## Adjusting strain along [111] under uniaxial stress to reach a target density for AlCo (CsCl type)

To identify the strain along [111] under uniaxial stress giving a density of 6.52 g/cm³ (tolerance 0.01 g/cm³) for AlCo (CsCl type), we performed EAM calculations in LAMMPS 22 Jul 2025 at several settings. Runs are available at 0, +1.5, +3 and +4.5 % and at no other settings.

Starting at +3 %, we obtain 6.40 g/cm³. Given that stretching a crystal usually lowers its density, and that the value found so far is too low, the search continues at +1.5 %. The result there is 6.46 g/cm³.

The last two values, joined by a straight line, point to about 0.0 %. Since 0 % is the closest available setting, it was used next and gives 6.52 g/cm³. This meets the target within the tolerance, and the search is therefore complete.

All runs described above are summarised below, in the order in which they were performed.

```
strain (%)  density (g/cm³)
3                      6.40
1.5                    6.46
0                      6.52
```